### Search of crystals of three elements for a crystal of given mean nearest-neighbour distance

Using r2SCAN+D3(BJ)-ATM in the unnamed plane-wave code, I calculate the mean nearest-neighbour distance of one candidate at a time, looking among 11 crystals of three elements for a value of 2.7750 Å within 0.0600 Å. Each candidate's mean atomic mass is known in advance. The table gives it.

| candidate | mean atomic mass (u) |
|---|---|
| YNbO4 (P2_1) | 40.97 |
| Sc3InO6 (R-3) | 34.57 |
| BaCd2As2 (P-3m1) | 102.40 |
| NbSi2Bi (P6_3mc) | 89.51 |
| CdH2O2 (P-3m1) | 29.28 |
| Al2SbAs (P3m1) | 62.66 |
| Zn3Ag3Ge2 (Pmm2) | 83.13 |
| TaMoS4 (P-6m2) | 67.52 |
| Si2CO6 (C222) | 18.24 |
| Na3AuI4 (R-3m) | 96.69 |
| SiGeO4 (P1) | 27.45 |

Among crystals of three elements, a higher mean atomic mass has mostly gone with a larger mean nearest-neighbour distance in earlier results. This guides which candidate I try next.

The first candidate is SiGeO4, and its mean nearest-neighbour distance comes out as 1.6450 Å. Below the target, so the next candidate should have a higher mean atomic mass. Zn3Ag3Ge2, at 83.13 u, gives 2.7702 Å. It matches the target of 2.7750 Å, and I stop after two runs.